To find which of 10 crystals that contain gallium reaches an effective electron mass of 0.041 mₑ (within 0.010 mₑ), candidates were run one by one with LDA in GPAW 26.7.0. Before these calculations, all structures were relaxed using PBEsol. Known values of the minimum direct gap, from earlier calculations, are as follows.

| candidate | structure | minimum direct gap (eV) |
|---|---|---|
| AlGa2N3 | R3 | 2.749 |
| Al3GaO6 | Cm | 3.316 |
| GaBSbP | P3m1 | 0.929 |
| AlGaO3 | Pmn2_1 | 2.466 |
| Al2GaInO6 | Cm | 2.833 |
| Ga3As2P | Pmm2 | 0.735 |
| Ga4As3P | Pc | 0.646 |
| Ga7As3P4 | R3 | 1.122 |
| LiGaO2 | I4_1/amd | 3.654 |
| LiGaSiO4 | C2/m | 3.496 |

Guided by earlier results for crystals that contain gallium, where a larger minimum direct gap mostly came with a larger effective electron mass, the search picks candidates accordingly.

Starting with Ga7As3P4 gives an effective electron mass of 0.068 mₑ. Too high. Moving to a smaller minimum direct gap, the next candidate is Ga3As2P (0.735 eV), which gives 0.048 mₑ. The crystal meets the requirement, so no further candidates are checked. Total: two runs.